Target: a volume per atom of 22.678 Å³ for ZrPtSe4 (P-3m1), with a tolerance of 0.030 Å³. The setting to vary is the biaxial strain in the (0001) plane, and the calculations use PBE+D3(BJ) in VASP. We can only run the calculations at -0.8, 0, +0.8 and +1.6 %.

At 0 %, the first result is 22.245 Å³. Because stretching a crystal usually gives it more volume and the current value is too low, the next setting to try is +0.8 %. This yields 22.474 Å³. Following a straight line through the two latest results, the target should lie near +1.51 %. The run at +1.6 %, the nearest setting, gives 22.699 Å³. The result matches the target within the tolerance, so we stop here.

Here is every run from the steps above, listed in the order we made them.

| strain (%) | volume per atom (Å³) |
|---|---|
| 0 | 22.245 |
| 0.8 | 22.474 |
| 1.6 | 22.699 |